### Looking through crystals of space group Pm-3 for a set value of degree of spin polarisation near the Fermi level

The question: which of 8 crystals of space group Pm-3 has a degree of spin polarisation near the Fermi level of 21 %, within 1 %? We calculate the degree of spin polarisation near the Fermi level with PBEsol in GPAW 26.7.0, one candidate at a time.

The mean atomic mass is already known for every candidate, as listed below.

```
candidate	mean atomic mass (u)
V6GaGe	56
CoRhMo6	92
CoAgMo6	93
V6NiSi	49
CoNiMo6	87
CoPtMo6	104
V6NiGe	55
V6AlGe	51
```

Earlier results for crystals of space group Pm-3 show that those with a higher mean atomic mass mostly have a higher degree of spin polarisation near the Fermi level. We use this to guide the choice. Our first calculation, for V6AlGe, gives 5 %. Too low, so we move to a higher mean atomic mass and try CoPtMo6 (104 u), which gives 21 %. Close enough to 21 %. This crystal is the one we were after.